The mean nearest-neighbour distance of Si3Ge5Sn2 (C2) depends on the strain along [100] under uniaxial stress. The aim is a value of 2.4779 Å, within 0.0005 Å. The runs use GFN1-xTB in tblite 0.8.0. Calculations are available only at -3, -2, -1 and 0 %.

The first run is at -2 %. It gives 2.4714 Å.

A result that is too low calls for a change of setting. The change is chosen because stretching a crystal usually moves its atoms apart. 0 % is taken next. It yields 2.4779 Å. The result matches the target of 2.4779 Å within the tolerance. No further run is needed.